## SiGe (P-3m1): setting the volume per atom by biaxial strain in the (11-20) plane

The question is which biaxial strain in the (11-20) plane brings the volume per atom of SiGe (P-3m1) to 21.98 Å³, within 0.04 Å³. Calculations with Tersoff in LAMMPS 22 Jul 2025 answer it. Runs are possible only at 0, +0.8, +1.6 and +2.4 %.

The search starts at +0.8 %. The result is 21.51 Å³.

So far the result is too low. Since stretching a crystal usually gives it more volume, the next setting is +2.4 %. It gave 22.00 Å³.

This meets the target of 21.98 Å³ within the tolerance. The search stops after two runs.

Between the runs, the value 21.98 Å³ would fall at roughly +2.335 %.